# Looking for a crystal with a chosen maximum zone-centre phonon frequency without LO shift among crystals of space group P4/mmm that contain tungsten

My aim was to find a crystal among 11 crystals of space group P4/mmm that contain tungsten with a maximum zone-centre phonon frequency without LO shift of 382.24 cm⁻¹, allowing a deviation of 7.00 cm⁻¹. Each candidate was calculated separately with PBEsol in the unnamed plane-wave code.

From earlier calculations, I already knew the bulk modulus of each candidate. These values are listed here:

```
candidate	bulk modulus (GPa)
NbWSi4	207.0
TaAl5CuW	152.8
TaVW2	260.9
AlIr2W	297.1
Rh2WMo	309.3
NbAl6W	142.8
Al5CuRuW	163.7
PtWMo2	299.0
RhW	322.3
Nb5WMo4	235.6
Co2AgW	251.5
```

Earlier results for crystals of space group P4/mmm that contain tungsten show that those with a higher bulk modulus mostly have a lower maximum zone-centre phonon frequency without LO shift. I used this to guide my choice.

The first candidate I calculated was Rh2WMo, and its maximum zone-centre phonon frequency without LO shift came out as 223.05 cm⁻¹.

Because the result was too low, I looked for a lower bulk modulus and chose Al5CuRuW at 163.7 GPa. I got 388.82 cm⁻¹.

So this is the crystal I was searching for, and I stopped at this point.